This search looks among 11 sheets that contain gallium for one whose in-plane Young's modulus equals 62.44 N/m, within 2.00 N/m. Candidates are calculated one after the other with PBEsol in the unnamed code. For each candidate, the mean nearest-neighbour distance is already known from previous calculations and is listed below.

```json
[
  {"candidate": "GaIn3Se4", "mean nearest-neighbour distance (Å)": 2.568},
  {"candidate": "ZnGa2O4", "mean nearest-neighbour distance (Å)": 1.864},
  {"candidate": "Ga6TeSe3S2", "mean nearest-neighbour distance (Å)": 2.425},
  {"candidate": "Li3Ga2FeS6", "mean nearest-neighbour distance (Å)": 2.316},
  {"candidate": "Ga2In2Te3Se", "mean nearest-neighbour distance (Å)": 2.650},
  {"candidate": "Ga5InSe6", "mean nearest-neighbour distance (Å)": 2.464},
  {"candidate": "Ga3In3Te3Se2S", "mean nearest-neighbour distance (Å)": 2.578},
  {"candidate": "ZnGa2Se4", "mean nearest-neighbour distance (Å)": 2.410},
  {"candidate": "Ga5InTe2Se3S", "mean nearest-neighbour distance (Å)": 2.463},
  {"candidate": "Ga3In3Te2SeS3", "mean nearest-neighbour distance (Å)": 2.524},
  {"candidate": "GaInSeS", "mean nearest-neighbour distance (Å)": 2.490}
]
```

In earlier results for sheets that contain gallium, the in-plane Young's modulus mostly falls as the mean nearest-neighbour distance rises, so that a larger mean nearest-neighbour distance goes with a lower in-plane Young's modulus. The candidates are chosen accordingly.

The first crystal to be calculated is Ga3In3Te2SeS3, and the result is 59.91 N/m.

The last result falls short of the target, so GaInSeS is calculated next, with a smaller mean nearest-neighbour distance of 2.490 Å. It gives 63.30 N/m.

This time the calculation gives 63.30 N/m for GaInSeS, which meets the target, so the search stops here.